Finding the pressure at which LuAl2BiO6 (Fm-3m) reaches a target minimum direct gap

This search varies the pressure for LuAl2BiO6 (Fm-3m) until its minimum direct gap comes within 0.01 eV of 2.28 eV. Each run uses PBE in CP2K. Runs are possible only at 0, 3, 6 and 9 GPa.

The first try uses 0 GPa and yields 2.16 eV. The opening run takes an extreme setting. Its value comes out too low, so only the settings on one side stay in play. Next is 3 GPa, which gives 2.22 eV. A linear estimate places the target at about 6.0 GPa. Since 6 GPa is the nearest available setting, the next run uses it and gives 2.28 eV. That is within the tolerance. The search ends after three runs.